The minimum direct gap of ZnS (P6_3mc) as a function of strain along [0001] under uniaxial stress

At what strain along [0001] under uniaxial stress would the minimum direct gap of ZnS (P6_3mc) reach 2.03 eV, within 0.01 eV? Calculations with LDA in GPAW were used to find out. The atomic positions and cells came from an earlier relaxation with PBEsol. Only a fixed set of settings was available for the simulations: -1, 0, +1 and +2 %.

A first calculation at +2 % yielded 1.89 eV.

An extreme setting opened the search and produced a value below the target. The next step therefore went the only way left, to 0 %, where the result was 2.00 eV.

Fitting a straight line to the last two runs gave an estimate of about -0.5 %. The closest available setting was -1 %, and it yielded 2.03 eV.

That settled it. The result lay within the tolerance, and three runs had been enough.